The aim here is to find the share of O replaced by F at which ReMoO6 (P4mm) attains a lattice parameter c of 3.8652 Å, to within 0.0050 Å. The lattice parameter c is computed with PET-MAD-S 1.6 in UPET. Calculations are available only at the following settings: 0, 4.17, 8.33 and 16.67 %.

At 4.17 %, the initial run returns 3.8514 Å.

The value lies below the target. Since one run alone cannot show the direction, we try 8.33 % next and obtain 3.8647 Å.

This meets the target of 3.8652 Å within the tolerance, which concludes the search after two runs.